The task is to find which of 12 crystals that contain phosphorus has a band gap of 1.7 eV, within 0.1 eV. Single-candidate runs with PBE in Elk are used. Structures: relaxed with PBEsol prior to the calculations reported here. The mean atomic mass of each candidate is already known:

| candidate | structure | mean atomic mass (u) |
|---|---|---|
| Re3P2S3 | P-62m | 90 |
| AlInP2 | R3m | 51 |
| Ga2In2SbP3 | Amm2 | 73 |
| Al4As3P | P3m1 | 45 |
| In2CuPS2 | I-4m2 | 65 |
| LuZnAgP2 | P3m1 | 82 |
| SrLiGaP2 | I-4m2 | 45 |
| AlGaSbP | P3m1 | 62 |
| Al3GaP4 | P-43m | 34 |
| Ga3As2P | I-4m2 | 65 |
| AlIn2AsP2 | P3m1 | 66 |
| TaNb3P4 | Pmm2 | 73 |

The selection uses a trend seen in earlier results for crystals that contain phosphorus: a higher mean atomic mass mostly comes with a smaller band gap.

SrLiGaP2 is taken first. Result: 0.8 eV. This is too low, so a crystal with a lower mean atomic mass is next: Al3GaP4, with a mean atomic mass of 34 u. It gives 1.6 eV. This crystal satisfies the tolerance for the target value 1.7 eV, which ends the search after two runs.